To establish the share of Ti replaced by Cd that gives BaTiO3 (Amm2) a lattice parameter c of 5.6959 Å, within 0.0010 Å, a series of PBEsol calculations is run in the unnamed plane-wave code. Calculations are available only at 0, 8.33, 12.5 and 25 %.

Initially, a run is made at 8.33 %. It returns 5.6935 Å. The value is too low, and one run alone does not indicate the direction of change. A second run at 25 % is therefore made, giving 5.7166 Å. The results at 8.33 % and 25 % lie on either side of the target. A run at 12.5 %, which falls between them, gives 5.6966 Å. This satisfies the tolerance. The search therefore ends, having required three runs in total.